To find out which biaxial strain in the (0001) plane brought the volume per atom of Cd3TeSeS (P3m1) to 29.412 Å³ (within 0.080 Å³), I did a series of calculations in VASP 6.6.1 with SCAN. The calculations could only be run at -1.5, 0, +1.5 and +3 %.

My first run was at -1.5 %. It gave 28.849 Å³. The result so far was too low, and stretching a crystal usually gives it more volume. That pointed to +1.5 % as the next setting, which gave 29.887 Å³.

A linear estimate from the previous two points gave about +0.1 %. I ran the nearest available setting, 0 %, which gave 29.383 Å³. The result was within the tolerance, which ended the search after three runs.

For reference, these were all the runs, in the order they were done:

| strain (%) | volume per atom (Å³) |
|---|---|
| -1.5 | 28.849 |
| 1.5 | 29.887 |
| 0 | 29.383 |